Calculations with LDA, run in SIESTA 5.4.2, are used here to find which of 11 films with (100) faces has an ionisation energy of 7.7 eV, within a tolerance of 0.2 eV, testing one candidate at a time.

Earlier calculations already provide the mean nearest-neighbour distance of each candidate, as listed below.

```
candidate	crystal structure	film	mean nearest-neighbour distance (Å)
Al2Ga2In2As3P3(100)	–	8 Å, P at the surface	2.41
Cd3Br4F2(100)	I4/mmm	4.0 Å	2.35
TiO2(100)	rutile	9.2 Å	1.84
HfO2(100)	P4_2/nmc	8.8 Å	2.03
BaZnAsF(100)	P4/nmm	4.2 Å	2.48
GaInTeS(100)	Pmn2_1	8.2 Å	2.58
ZnO(100)	P4_2/mnm	5.5 Å	1.85
Pb2SeS(100)	P4/nmm	6.4 Å	2.72
Ca4SbPO(100)	I4mm	4.5 Å	2.47
MgF2(100)	rutile	13.9 Å	1.95
AlGaInAs3(100)	–	8 Å, As at the surface	2.47
```

Earlier results for films with (100) faces show that those with a larger mean nearest-neighbour distance mostly have a lower ionisation energy. This trend guides the choice among the candidates.

The first candidate is ZnO(100), whose ionisation energy comes out at 5.7 eV. To bring the value up toward the target, we take TiO2(100), with a smaller mean nearest-neighbour distance of 1.84 Å. Its result is 7.8 eV. With this, the target of 7.7 eV is met within the tolerance, and the search among the crystals is over.